The task is to pick out, from 13 crystals that contain strontium, a crystal whose heat capacity at 300 K is 25.07 J/(K·mol of atoms) within 0.20 J/(K·mol of atoms). Candidates are run one after another with PET-OMAD-S in UPET.

Candidates with their known mean atomic mass:

```
candidate,mean atomic mass (u)
BaSr2Al3Ge3H3 (R3),51.20
Sr2HN (R-3m),47.56
Sr2CaBiN (P4/mmm),87.66
SrCa3 (Cu3Au type),51.96
SrCo2Si2 (I4/mmm),52.33
Sr2Si (Pnma),67.78
BaSr2Al3Si3H3 (R3),40.07
Sr4TeSe3 (Pm-3m),89.37
Sr4Te3Se (Pm-3m),101.53
SrO (rock salt),51.81
Sr2CuO3 (Immm),47.80
SrCa3S4 (Pm-3m),42.01
Ba3SrBr2N2 (Pm),85.93
```

Earlier results for crystals that contain strontium show that those with a higher mean atomic mass mostly have a higher heat capacity at 300 K. Used this to choose the next candidate. First candidate: Ba3SrBr2N2, heat capacity at 300 K 24.53 J/(K·mol of atoms). Going to a higher mean atomic mass because the value is too low: Sr4TeSe3, mean atomic mass 89.37 u, result 24.84 J/(K·mol of atoms). Too low, so next a crystal with a higher mean atomic mass: Sr4Te3Se (mean atomic mass 101.53 u), which gives 25.25 J/(K·mol of atoms). This is the crystal sought (target 25.07 J/(K·mol of atoms)). Search stopped after three runs.